Which biaxial strain in the (0001) plane gives TiCd2SnO6 (R3) a band gap of 3.088 eV, to within 0.010 eV? Runs with LAK in VASP settle the question. The structures come from an earlier relaxation with r2SCAN, not with the method used here. You can run the calculation only at -1, 0, +1 and +2 %.

At +2 %, the first calculation yields 2.809 eV. The first value is too low, and the setting behind it already lies at the edge of the range. The remaining candidates all lie on one side, and 0 % comes next. It yields 3.009 eV. The last two runs, joined by a straight line, suggest about -0.8 %. The closest available choice is -1 %, and it yields 3.082 eV. That meets the target within the tolerance. The search ends here, after three runs.

The following table gathers the runs described above, in the order in which they ran.

| strain (%) | band gap (eV) |
|---|---|
| 2 | 2.809 |
| 0 | 3.009 |
| -1 | 3.082 |